Which biaxial strain in the (010) plane brings the in-plane stress of GaIn4P5 (Cm) to its target value

Using PET-OMat-S+D3(BJ) in UPET, we searched for the biaxial strain in the (010) plane that brings the in-plane stress of GaIn4P5 (Cm) to 4.1 GPa, with a tolerance of 0.4 GPa. The calculations could only be carried out at -3, -1.5, +1.5 and +3 %, so the answer has to be read from these settings.

The first run, at −3 %, gave −4.0 GPa. Since more stretching needs more tensile stress, and the value found so far was too low, the search shifted to −1.5 %, where the result was −2.0 GPa. The last two runs, joined by a straight line, point to about +3.1 %. At +3 %, the nearest setting we could use, the calculation gave 3.9 GPa. That is close enough to the target of 4.1 GPa, and no further runs were needed.